### Picking a crystal by its bulk modulus from crystals that contain tellurium

Here we have 10 crystals that contain tellurium, and we look for one with a bulk modulus of 26 GPa, within 2 GPa. The bulk modulus is calculated for one candidate at a time with PBEsol in Quantum ESPRESSO.

Earlier calculations give us the mean nearest-neighbour distance of every candidate, listed here:

```
candidate	structure	mean nearest-neighbour distance (Å)
Tl2Te5	I4/m	2.93
NaLi3Te2	Pn-3m	2.90
Hf2TeN2	Immm	2.29
GeTe	R3m	2.83
Cd3TeSeS	P3m1	2.61
ZnTe	wurtzite	2.63
BeTe	NiAs type	2.66
ZnCd2Te3	I-4m2	2.73
CdHg4Te5	I-4m2	2.82
ZnTe	zinc blende	2.63
```

We can use a trend seen in earlier results for crystals that contain tellurium. Those with a larger mean nearest-neighbour distance mostly have a lower bulk modulus, which tells us where to look.

First we calculate Tl2Te5 and get a bulk modulus of 19 GPa. That is too low, so next we try a crystal with a smaller mean nearest-neighbour distance: NaLi3Te2, whose mean nearest-neighbour distance is 2.90 Å. It gives 25 GPa. So this is the crystal we were looking for, and the search stops here after two runs.